The question is this. At which share of As replaced by Sb does the volume per atom of Al5GaAs6 (Pmm2) reach 22.853 Å³, within 0.300 Å³? We answer it with calculations using PET-MAD-S 1.6 in UPET. Runs can only be made at 0, 33.3, 66.7, 83.3 and 100 %.

The search begins at 83.3 %, and this run gives 28.259 Å³. We are above the target so far. To learn which way to go, we calculate at 100 % as well, which gives 29.454 Å³. Following the straight line through the last two runs leads to about 8 %. So the next run is at 0 %, which yields 22.908 Å³. That value is near enough to the target, so we stop after three runs.

For reference, all of these runs are collected in the table that follows. They appear in the order in which they were carried out.

| share replaced (%) | volume per atom (Å³) |
|---|---|
| 83.3 | 28.259 |
| 100 | 29.454 |
| 0 | 22.908 |